A mean nearest-neighbour distance of 1.1795 Å, within 0.0600 Å, is sought among 16 crystals of three elements, calculating the candidates one by one with HSE06+D3 in VASP.

Each candidate's mean atomic mass, known beforehand, is given below.

```
candidate	structure	mean atomic mass (u)
Mg2Al2Se5	P-3m1	55
BiSbS4	P-1	76
ZrCu2Cl6	R-3	48
Si4Se7S	P3m1	58
ZnH6C2	P2_1/c	11
P4SeS5	P1	36
SiTeS	Ima2	63
ZrSn3Se8	P2/m	90
FeC5O5	C2/c	18
HfTiS4	P-3m1	59
Ba3PbO4	Amm2	85
AsNF2	Cmc2_1	32
ZrW2O8	P-3m1	53
P2Te2S	R-3m	70
Mo4Se7S	R3m	81
GeSeS	P2_1/c	61
```

Since earlier results for crystals of three elements mostly pair a higher mean atomic mass with a larger mean nearest-neighbour distance, the search is steered accordingly.

The calculation for Ba3PbO4, taken first, yields 2.4989 Å. Since the result lies above the target, the next candidate should have a lower mean atomic mass. The choice is FeC5O5 (18 u), giving 1.2024 Å. The result meets the target of 1.1795 Å within the tolerance, so this is the crystal sought.